**Screening copper-doped crystals for a specified substitution energy**

Which of 13 copper-doped crystals has a substitution energy of 0.83 eV, to within 0.10 eV? To answer this, the substitution energy is calculated with MACE-MPA-0 in MACE for one candidate at a time.

The candidates, together with their distances to the site's neighbours from earlier calculations, are listed below.

| candidate | crystal structure | defect | mean distance to neighbours (Å) |
|---|---|---|---|
| CoNiSi4 | R-3m | Cu-doped, cell of 24 atoms | 2.42 |
| BaPtSb | P-6m2 | Cu-doped, cell of 24 atoms | 2.62 |
| Ge3N4 | P6_3/m | Cu-doped, cell of 42 atoms | 1.92 |
| Co3NiSi4 | R3 | Cu-doped, cell of 32 atoms | 2.55 |
| Co3Ni2Si10 | C2/m | Cu-doped, cell of 30 atoms | 2.41 |
| Pt | fcc | Cu-doped, cell of 27 atoms | 2.76 |
| HfAl2CdO6 | P-3m1 | Cu-doped, cell of 40 atoms | 2.16 |
| ZnAl2O4 | Cmcm | Cu-doped, cell of 42 atoms | 2.19 |
| SiC | P3m1 | Cu-doped, cell of 70 atoms | 2.03 |
| SrIr2 | cubic Laves | Cu-doped, cell of 24 atoms | 2.77 |
| FeIr4 | I4/m | Cu-doped, cell of 30 atoms | 2.72 |
| Co2NiIrSi4 | Pm | Cu-doped, cell of 32 atoms | 2.41 |
| Co2Mo | cubic Laves | Cu-doped, cell of 24 atoms | 2.36 |

Among copper-doped crystals, a larger distance to the site's neighbours has in earlier results mostly gone together with a lower substitution energy. The search draws on this tendency.

The first candidate is Cu-doped Co3Ni2Si10, for which the substitution energy comes out as 1.99 eV.

Being too high, this value points to a crystal with a larger distance to the site's neighbours. Cu-doped BaPtSb, with 2.62 Å, is calculated next and gives 0.77 eV.

The result matches the target of 0.83 eV, so this crystal is the one sought.